Locating a crystal of a given density among crystals of space group I-4m2

We ask which of 12 crystals of space group I-4m2 has a density of 4.376 g/cm³, within 0.200 g/cm³, and calculate the density one candidate at a time with PBE in VASP. We start from the mean atomic mass, which the table gives for each candidate.

```
candidate,mean atomic mass (u)
B3AsN2,23
GeSb2Te2Se2,104
Cd5TeSe4,101
NaFeNiAs2,57
CoSbO4,41
Ga3AsN2,52
ZrSiO4,31
HfNiIrSi2,97
ZrPtRuSi2,89
InSb,118
CsKINO8,37
ScTaO4,48
```

Earlier results for crystals of space group I-4m2 show that those with a higher mean atomic mass mostly have a higher density. This guides the choice of candidates. The first candidate is Cd5TeSe4, and its density comes out as 5.380 g/cm³. Too high. The next candidate, ZrPtRuSi2, has a lower mean atomic mass (89 u) and yields 9.328 g/cm³. Contrary to the rule of thumb, ZrPtRuSi2 takes the value further from the target. The mean atomic mass alone does not decide the outcome, and we continue. Since the value lies above the target, we choose a lower mean atomic mass and calculate B3AsN2 (23 u), which gives 4.525 g/cm³. It is the crystal the search is after, so no further candidate is checked.